Among 16 crystals of space group C2/m that contain carbon, which one has a formation energy of -0.940 eV/atom, within 0.030 eV/atom? We calculate the formation energy one candidate at a time with r2SCAN in VASP. To start with, this is the mean nearest-neighbour distance of each candidate from earlier calculations:

| candidate | mean nearest-neighbour distance (Å) |
|---|---|
| Ti5VC6 | 2.133 |
| Zr7HfC8 | 2.345 |
| Hf4Ti4C5 | 2.173 |
| ScCN | 1.634 |
| YCN | 1.700 |
| ZrHf2C2N | 2.297 |
| Hf2Ti3NbC6 | 2.210 |
| Nb2CN | 2.183 |
| Hf4Ta3C7 | 2.258 |
| Zr2NbWC4 | 2.244 |
| HfTaC2 | 2.254 |
| ZrTa5C6 | 2.232 |
| LaCN | 1.752 |
| HfV3C4 | 2.068 |
| Ti3CN2 | 2.118 |
| HfTi3C4 | 2.174 |

What guides the choice is a trend in earlier results for crystals of space group C2/m that contain carbon: where the mean nearest-neighbour distance is larger, the formation energy is mostly lower. The first candidate is HfTaC2, with a formation energy of -0.984 eV/atom. Since that is too low, Hf2Ti3NbC6, with a smaller mean nearest-neighbour distance of 2.210 Å, is next. Result: -1.025 eV/atom. Contrary to the rule of thumb, Hf2Ti3NbC6 ends up further from the target. Clearly more than the mean nearest-neighbour distance matters, but the search continues. We're below the target, so we pick Ti5VC6, whose mean nearest-neighbour distance of 2.133 Å is smaller. That gives -0.960 eV/atom. So the search stops here, since this crystal is the one we were after, found after three runs.